**Search over pressure for a set lattice parameter c of Ni2Ge (P6_3/mmc)**

Target: a lattice parameter c of 4.9577 Å for Ni2Ge (P6_3/mmc), within 0.0040 Å. To get there, the pressure is changed and each run is calculated in VASP 6.6.1 with PBEsol. Calculations are limited to 0, 3, 6 and 9 GPa.

The first setting tried is 3 GPa, which gives 4.9828 Å. Pressure usually shortens the lattice parameters. With the value too high, that points to 6 GPa as the next setting. Result: 4.9551 Å. That is within the tolerance of the target, so the search stops here. Interpolation between the runs puts exactly 4.9577 Å at about 5.72 GPa.